I wanted to find, among 8 crystals that contain aluminium, one with a minimum direct gap of 0.637 eV give or take 0.100 eV. Each candidate was calculated in turn with PBE+D3 in GPAW. The crystal structures come from a prior r2SCAN+D3(BJ) relaxation.

For each candidate I already had the mean atomic mass, shown in this table.

| candidate | mean atomic mass (u) |
|---|---|
| AlB7P8 (Fmm2) | 22 |
| AlB7N8 (Cm) | 13 |
| AlB3N4 (Imm2) | 14 |
| Al6Te2Se3S (Cm) | 57 |
| AlB3N4 (C2/m) | 14 |
| AlB7N8 (Fmm2) | 13 |
| Al8Te3Se3S2 (Pm) | 56 |
| AlB7As8 (Fmm2) | 44 |

Among crystals that contain aluminium, a higher mean atomic mass has mostly gone with a smaller minimum direct gap in earlier results. I relied on that when picking candidates. First I calculated AlB7N8 (Cm) and got 2.119 eV. With the value too high, the next candidate is AlB7As8, with a higher mean atomic mass (44 u). It yields 0.643 eV. This is the one, and the search ends here.